The aim is to find the pressure at which the change in volume per atom of Ru (hcp) reaches -1.10 %, within 0.20 %. Calculations with PET-OMAD-S in UPET are used. Runs can be made at 4, 8, 12 and 16 GPa and at no other settings.

The first run, at 16 GPa, gives -4.41 %. With the value of the first run too low at the extreme setting, the search can proceed in one direction only. It continues with 8 GPa, giving -2.31 %. Fitting a straight line to the last two runs puts the target near 3.4 GPa. At 4 GPa, the nearest available setting, the result is -1.19 %. This satisfies the target within tolerance, and the search ends.